# Tuning the mean nearest-neighbour distance of Si3Ge4Sn (Amm2) by share of Ge replaced by C

To find out which share of Ge replaced by C brought the mean nearest-neighbour distance of Si3Ge4Sn (Amm2) to 2.08 Å (within 0.03 Å), I did a series of calculations in MACE 0.3.16 with MACE-MPA-0. The set of settings open to calculation was 0, 62.5, 87.5 and 100 %, and nothing else.

The starting point was 87.5 %, and the run there gave 1.99 Å. The value was below the target, but a single run gave no direction, so I tried 0 % as well. That gave 2.44 Å.

A straight line through the last two runs reached the target at about 70 %. The nearest available setting was 62.5 %, which gave 2.06 Å. With that run inside the tolerance, the search was complete after three runs.